Matching a required effective electron mass within a set of crystals that contain mercury

The task is to pick out, from 15 crystals that contain mercury, a crystal whose effective electron mass is 0.30 mₑ within 0.03 mₑ. Candidates are run one after another with PBE in the unnamed code.

Previously calculated band gap per candidate:

| candidate | structure | band gap (eV) |
|---|---|---|
| Be3HgO4 | Amm2 | 1.244 |
| HgSnPb4S6 | P-3m1 | 0.419 |
| Mg5HgSe2S4 | Cm | 1.557 |
| Rb3KHg2O4 | Amm2 | 2.108 |
| Mg4HgO5 | R-3m | 1.259 |
| Ga2HgS4 | P-42m | 1.169 |
| Mg2CdHgSe4 | Pmm2 | 0.934 |
| CaMg2HgSe4 | R3m | 0.632 |
| Zn3CdHgSe5 | Imm2 | 0.384 |
| Cs2HgPdI5Cl | Fmm2 | 1.102 |
| Zn3Cd4HgSe8 | Cm | 0.429 |
| Zn7HgSe2S6 | Cm | 1.177 |
| Cs2HgPdICl5 | I4mm | 1.365 |
| Be3HgSeS3 | P3m1 | 1.222 |
| Mg3ZnCd2Hg2Se8 | Cm | 0.763 |

For crystals that contain mercury, a larger band gap has mostly gone with a larger effective electron mass in earlier results. This guides the choice here.

The first crystal calculated is Cs2HgPdI5Cl, giving 0.58 mₑ.

That is above the target. Moved to a smaller band gap with CaMg2HgSe4, at 0.632 eV. Result: 0.31 mₑ.

Match found: this is the crystal that was looked for. Search closed.